Picking from crystals of three elements the crystal closest to a target band gap

Question: which of 15 crystals of three elements has a band gap of 3.5 eV, within 0.1 eV? We calculate the band gap with LDA in CP2K 2026.2, one candidate at a time. All structures were first relaxed with r2SCAN. The calculations here then started from them. The mean atomic mass is known for all candidates. Here it is:

```
candidate	structure	mean atomic mass (u)
Mg2Bi2O7	C2/m	53
CoNi4Si10	I4/m	38
Al3NiCu	P-3m1	41
MgTiO3	R-3	24
MnGeO3	R-3	35
GaAlN2	R3m	31
Cd4HgSe5	P3m1	105
KNaTe	Pnma	63
Cr2AlGe	P6_3/mmc	51
LaCoO3	R-3c	49
AlGaO3	R3c	29
InAlN2	Pna2_1	42
Sc2BN3	P6_3mc	24
LaAlO3	cubic perovskite	43
TiMoN2	P-6	43
```

Earlier results on crystals of three elements link the two properties. Where the mean atomic mass is higher, the band gap is mostly smaller, and this guides which candidate to try. The first run, for GaAlN2, gives 2.8 eV. Too low, so we go to a lower mean atomic mass: MgTiO3 (24 u), which gives 3.5 eV. That fits, so the search stops with this crystal after two runs.